### HfTiO4 (C2/m): locating the biaxial strain in the (001) plane that yields a chosen band gap

The aim is to find the biaxial strain in the (001) plane that brings the band gap of HfTiO4 (C2/m) to 3.17 eV, within a tolerance of 0.02 eV. The calculations are carried out with PBEsol in VASP 6.6.1. It should be recorded that runs were possible at 0, +1.5, +3 and +4.5 % and at no other settings.

The initial run at 0 % returned 3.37 eV. Because the first run was made at the extreme setting and its result was too high, the search can proceed in one direction only. The run at +3 % followed and gave 3.16 eV. The run at +3 % gives 3.16 eV, which satisfies the target. This concludes the search, which required two runs.